At which thickness of a hydrogen-capped film with (001) faces does the ionisation energy of Ge (diamond) come to 4.565 eV, within 0.020 eV? This is determined below with LDA in CP2K. The settings considered here are restricted to 5.7, 7.1, 8.5 and 10 Å.

A first calculation at 10 Å gives 4.486 eV. The first calculation used the setting at one end of the range and gave a value below the target. The search was accordingly restricted to the remaining side, where 8.5 Å yielded 4.569 eV. The result is therefore sufficiently close to the target of 4.565 eV, and no further runs were needed.